This search finds the biaxial strain in the (001) plane that gives Ni3RuSi4 (Pm) a mean nearest-neighbour distance of 2.3212 Å, within 0.0005 Å. Each run is a PBE calculation in the unnamed code. No setting other than -0.5, 0, +0.5 and +1 % can be run.

Run one, at +0.5 %: 2.3274 Å. The current value is too high, and stretching a crystal usually moves its atoms apart. This points to 0 % as the next setting. It gives 2.3243 Å.

The linear estimate from the last two runs is about -0.50 %. The closest setting available is -0.5 %, which gives 2.3213 Å. The value falls within the tolerance, and no further runs are needed.